Progress report: biaxial strain in the (11-20) plane and the extinction coefficient at 193 nm of MgSiO3 (R-3)

For MgSiO3 (R-3), I want to know at which biaxial strain in the (11-20) plane the extinction coefficient at 193 nm equals 0.052 to within 0.007. I run VASP with PBEsol at a series of settings to find out. I have set up calculations at -3, -1.5, 0, +1.5 and +3 % only. Settings between these values are not possible.

I started at 0 %, which gives 0.106. The result lies above the target. To find out which way to go, I added a run at +1.5 %, with a result of 0.130. A straight line through the last two runs reaches the target at about -3.4 %. The nearest available setting is -3 %, which gives 0.013. On a linear estimate through the last two runs, the target lies at about -1.5 %. I used -1.5 %, the nearest available, and obtained 0.051. With that, the target of 0.052 is met within the tolerance, after four runs in total.